The question addressed by these PET-OMAD-S calculations in UPET 0.3.1 is at which pressure the lattice parameter c of LiNbO3 (R3c) equals 13.7241 Å, within a tolerance of 0.0200 Å. Runs can be performed at 0, 4, 8 and 16 GPa, and at no settings in between.

Starting from 8 GPa, the first result is 13.6023 Å. At this point the result is too low. It is known that pressure usually shortens the lattice parameters. This points the search toward 4 GPa, where the value is 13.7127 Å. Since this falls within the tolerance, the search is finished.